Which of 11 crystals of three elements comes to a formation energy of -2.82 eV/atom, within 0.09 eV/atom, was determined through successive PBEsol calculations in VASP, one candidate per run. The candidates are listed below together with their known mean atomic masses.

```
candidate     structure  mean atomic mass (u)
Li2GeF6            P321                  22.3
Ta2NiO6        P4_2/mnm                  57.4
Si7Ge4C              Cm                  41.6
Cd5Se4O          I4/mmm                  89.4
Nb2RuN3           P-62m                  54.8
AlCuIr2            P3m1                 118.7
NaMnO2              P-1                  27.5
MgAgAs     half-Heusler                  69.0
V5SiB2           I4/mcm                  38.1
VMoN2              R-3m                  43.7
SnCO4              C2/m                  32.5
```

For crystals of three elements, earlier calculations indicate that the formation energy is mostly higher where the mean atomic mass is higher. The search made use of this.

The first candidate is NaMnO2, whose formation energy comes out as -1.77 eV/atom. Too high a value calls for a lower mean atomic mass, so Li2GeF6, with 22.3 u, follows and gives -2.77 eV/atom. Its result meets the target of -2.82 eV/atom within the tolerance, which identifies it as the crystal sought.